# The biaxial strain in the (0001) plane at which Sc3Ga2InN6 (P3m1) attains a specified minimum direct gap

At which biaxial strain in the (0001) plane does the minimum direct gap of Sc3Ga2InN6 (P3m1) reach 1.74 eV, within 0.03 eV? This is determined here through r2SCAN calculations in the unnamed plane-wave code. Results can be obtained at -3.6, -2.4, -1.2 and 0 %. Intermediate or additional settings are not available.

At 0 %, the initial calculation yields 2.02 eV. An extreme setting was used for the first run, and the resulting value exceeded the target. The remaining settings all lie on one side of it. Of these, −1.2 % came next and gave 1.92 eV. A straight line through the last two runs reaches the target at about −3.4 %. The nearest available setting, −3.6 %, gives 1.67 eV. From the last two runs, a linear estimate puts the target at approximately −2.9 %. The nearest setting that can be used is −2.4 %, which gives 1.80 eV. The search ends without a suitable setting. Settings −3.6 % and −2.4 % are adjacent and bracket the target of 1.74 eV, but both results fall outside the tolerance. Of the two, −2.4 % comes closest, at 1.80 eV. A straight line between them would meet the target near −3.0 %.